### Share of P replaced by As needed for a chosen mean nearest-neighbour distance in AlP (zinc blende)

At what share of P replaced by As does the mean nearest-neighbour distance of AlP (zinc blende) reach 2.3684 Å, within 0.0040 Å? Calculations with LDA in CP2K 2026.2 were used to find out. Calculations are available only at the following settings: 0, 25, 50, 75 and 100 %.

The first run, at 100 %, gives 2.4384 Å. The first run sat at one end of the available settings and its value came out too high. That leaves only the settings on one side, so the next run uses 75 %, which gives 2.3959 Å. From the last two runs, a linear estimate places the target at about 59 %. At 50 %, the closest available setting, the result is 2.3811 Å. A straight-line estimate through the last two runs lands at about 29 %. Since 25 % is the nearest available setting, that was run next, giving 2.3661 Å. That is close enough to the target of 2.3684 Å, and the search ends.